Maximum atomic spin moment of RbMnCuN2 (P-4m2) as a function of pressure

This section determines the pressure at which RbMnCuN2 (P-4m2) has a maximum atomic spin moment of 3.31 μB, within 0.01 μB, using PBE in CP2K. Only the following settings are available for the runs: 0, 1.5, 3, 4.5 and 6 GPa.

At 0 GPa, the first run gives 3.36 μB.

Because the opening run already used the outermost setting and came out too high, the search could move in one direction only. The next run used 3 GPa, with the result 3.27 μB.

A straight line through the last two runs reaches the target at about 1.7 GPa. The nearest available setting is 1.5 GPa, which gives 3.31 μB.

The target of 3.31 μB is met within the tolerance, and no further runs are needed.

Listed in the following table are all runs, in the order they were made.

| pressure (GPa) | max. spin moment of an atom (μB) |
|---|---|
| 0 | 3.36 |
| 3 | 3.27 |
| 1.5 | 3.31 |